Setting the biaxial strain in the (0001) plane to reach a chosen density in MoN (P6_3/mmc)

The task is to set the biaxial strain in the (0001) plane so that the density of MoN (P6_3/mmc) is 9.21 g/cm³, give or take 0.02 g/cm³. We use PET-OMat-S calculations in UPET 0.3.1. Only the following settings are possible for the runs: -1.6, -0.8, 0, +0.8 and +1.6 %.

The first result, at 0 %, is 9.05 g/cm³. It is known that stretching a crystal usually lowers its density. The current value is too low, so the next setting was -1.6 %. This run gave 9.25 g/cm³. Since the target is between the values at -1.6 % and 0 %, we run at -0.8 %. This gives 9.15 g/cm³. -1.6 % and -0.8 % are neighbouring settings. Their results enclose the target of 9.21 g/cm³. Still, both miss the tolerance. The nearer result is for -1.6 %, at 9.25 g/cm³. A straight line between them meets the target at about -1.28 %.